Find, among 8 crystals with the wurtzite structure, one with a band gap of 1.446 eV within 0.070 eV. Each candidate is calculated in turn with BEEF-vdW in VASP 6.6.1. From earlier calculations, the candidates have the following values of volume per atom.

```
candidate	volume per atom (Å³)
ZnTe	30.2
InN	16.3
BS	11.9
GaP	21.0
InAs	30.3
GaN	11.9
GaSb	30.6
AlN	10.6
```

Guide: in earlier results for crystals with the wurtzite structure, the band gap is mostly smaller where the volume per atom is larger.

1. The first candidate is GaSb, with a band gap of 0.000 eV.
2. This is too low, so a crystal with a smaller volume per atom comes next: GaP, with a volume per atom of 21.0 Å³. It gives 1.403 eV.

This is the one looked for. It agrees with 1.446 eV within the tolerance.